### WC (WC type): density controlled by pressure

The target is a density of 15.808 g/cm³ for WC (WC type), to within 0.030 g/cm³. The setting varied is pressure, and each run uses PET-MAD-S 1.6 in UPET 0.3.1. Runs exist for 0, 4, 8 and 12 GPa only.

At 0 GPa, the starting point, the result is 15.436 g/cm³. So far the result is too low, and pressure raises the density. The search therefore moves to 8 GPa, which gives 15.803 g/cm³. Here the result is close enough to 15.808 g/cm³ to fall within the tolerance, which ends the search.